Screening crystals with the spinel structure by formation energy

Here the question is which of 14 crystals with the spinel structure reaches a formation energy of −2.062 eV/atom, within 0.080 eV/atom. We answer it by calculating one candidate after another with LDA in CP2K.

The known mean atomic mass of the candidates is collected in the following table.

| candidate | mean atomic mass (u) |
|---|---|
| MgIn2S4 | 54.6 |
| FeNi2Te4 | 97.7 |
| Sc2CdS4 | 47.2 |
| In2CdS4 | 67.2 |
| In2CuS4 | 60.2 |
| Al2CdS4 | 42.1 |
| Co2NiTe4 | 98.1 |
| FeNi2Se4 | 69.9 |
| Co2NiS4 | 43.5 |
| ZnIn2O4 | 51.3 |
| Ga2CdS4 | 54.3 |
| ZnGa2O4 | 38.4 |
| FeNi2S4 | 43.1 |
| Mg2SnO4 | 33.0 |

Earlier results indicate that, within crystals with the spinel structure, the formation energy is mostly higher where the mean atomic mass is higher. This trend guides the selection.

We begin with In2CuS4 and obtain −0.578 eV/atom.

The value lies above the target, and Mg2SnO4, with a lower mean atomic mass of 33.0 u, comes next. The calculation yields −2.434 eV/atom.

A linear estimate calls for a mean atomic mass of about 38.5 u. The nearest candidate still untried is ZnGa2O4, at 38.4 u, and its result is −2.056 eV/atom.

This meets the target of −2.062 eV/atom, so this crystal is the one sought.